For Au (fcc), the question is which pressure brings the Fermi velocity to 13.89 ×10⁵ m/s, within 0.02 ×10⁵ m/s. This is answered by calculations with vdW-DF-cx in SIESTA. Runs are limited to 0, 3, 6 and 12 GPa, and no intermediate settings are available.

The initial calculation at 0 GPa yields 13.80 ×10⁵ m/s. At the extreme setting used first, the value was too low. Settings on one side are therefore the only ones left, and 6 GPa was tried next. It gave 13.98 ×10⁵ m/s. From the last two runs, a linear estimate puts the target at roughly 3.0 GPa. The run at 3 GPa, the nearest available setting, gives 13.89 ×10⁵ m/s. This agrees with the target of 13.89 ×10⁵ m/s within the tolerance, and the search ends after three runs.